**Adjusting biaxial strain in the (0001) plane to reach a set minimum direct gap for Sc2CS (P3m1)**

Runs with PBE in VASP are used to locate the biaxial strain in the (0001) plane at which the minimum direct gap of Sc2CS (P3m1) equals 1.215 eV, within 0.010 eV. Settings that can be run are limited to -2.25, -1.5, -0.75 and 0 %.

Initial setting 0 %. Result: 1.340 eV. The starting setting was the end of the available range, and its value was too high. The search can move in one direction only. Next: −0.75 %, giving 1.274 eV. Straight-line estimate: −1.42 %. Next run at the nearest available setting, −1.5 %. Result 1.210 eV. The target was 1.215 eV, and this result is within tolerance. Done.